For TiTa (Cmmm), we look for the strain along [100] under uniaxial stress that gives a uniaxial stress of -0.72 GPa (within 0.10 GPa). Calculations with CHGNet 0.3.0 in the chgnet package will tell us. The available settings are -2.4, -1.2, +1.2 and +2.4 %. No values in between can be computed here.

Our starting point is +2.4 %. There the value is 0.82 GPa. So far the value is too high. Since more stretching needs more tensile stress, the search moves to -1.2 %. That run gives -0.44 GPa. Draw a straight line through the last two runs. It reaches the target at about -2.0 %. The nearest available setting is -2.4 %. It gives -1.04 GPa. No setting reaches the target. The target of -0.72 GPa lies between the results for -2.4 % and -1.2 %, which are neighbours, but neither is within the tolerance. The closest is -1.2 %, with -0.44 GPa. A straight line between the two results reaches the target at about -1.8 %.